Among 9 crystals that contain tungsten, one with a mean nearest-neighbour distance of 2.7507 Å is wanted, to within 0.0300 Å. The mean nearest-neighbour distance is obtained for each candidate in turn with r2SCAN+SOC, using the unnamed code. Each candidate is listed below together with its mean atomic mass, which is already known.

| candidate | structure | mean atomic mass (u) |
|---|---|---|
| TaW2 | Fmmm | 182.9 |
| W2MoSi6 | C2/m | 70.2 |
| TaW2Si6 | Fmmm | 79.7 |
| W18O49 | P2/m | 61.1 |
| Zr3WSi2 | Fmm2 | 85.6 |
| WMoSn2O10 | Pm | 48.4 |
| Ti2W | Cmcm | 93.2 |
| W2C | P-31m | 126.6 |
| Nb4WC2N3 | P-6m2 | 62.2 |

Among crystals that contain tungsten, a higher mean atomic mass has mostly gone with a larger mean nearest-neighbour distance in earlier results, and the choice of candidates is guided by this.

The first candidate is W2C, with a mean nearest-neighbour distance of 2.0984 Å.

The value is too low. A crystal with a higher mean atomic mass is taken next, TaW2 (182.9 u), and gives 2.7360 Å.

This is the crystal sought, as its value is close enough to 2.7507 Å.